The goal is a minimum direct gap of 6.331 eV, within 0.006 eV, for LiCl (rock salt). The setting to adjust is the strain along [001] under uniaxial stress, and each run uses PBEsol in VASP. Keep in mind that calculations are possible at -1.6, -0.8, 0, +0.8 and +1.6 % only.

The search begins at 0 %, which gives 6.373 eV. Next, to find out which way to move from a value that is too high, we run at +0.8 %: 6.330 eV.

With this, the result is within the tolerance and we stop after two runs. For exactly 6.331 eV, interpolation between the runs gives a setting of about +0.781 %.